# Picking one of the crystals of space group P-6m2 by its Fermi velocity

Among 11 crystals of space group P-6m2, find one with a Fermi velocity of 4.030 ×10⁵ m/s (tolerance 0.080 ×10⁵ m/s). Calculations: MS2 in VASP, one candidate per run. The crystal structures used here were relaxed with PBE first.

Each candidate's mean atomic mass is known in advance:

| candidate | mean atomic mass (u) |
|---|---|
| Zr2NCl | 57.98 |
| ZrMoN2 | 53.80 |
| AlCo2Cu | 52.10 |
| VMoN2 | 43.73 |
| TaMoN2 | 76.23 |
| NbMoN2 | 54.22 |
| AlCo2Ag | 63.18 |
| Ti2BrN | 47.41 |
| WMoN2 | 76.95 |
| MnMoN2 | 44.73 |
| ZrVN2 | 42.55 |

Earlier results for crystals of space group P-6m2 show that a higher mean atomic mass mostly goes with a higher Fermi velocity, which guides the choice here.

The first candidate is NbMoN2, with a Fermi velocity of 4.666 ×10⁵ m/s. Since the value is too high, the next candidate is Ti2BrN, whose mean atomic mass is lower (47.41 u). Result: 2.708 ×10⁵ m/s. By a linear estimate the target needs a mean atomic mass of about 52.01 u. I ran AlCo2Cu (52.10 u), the nearest remaining, and got 4.049 ×10⁵ m/s. This crystal fits, so the search stops.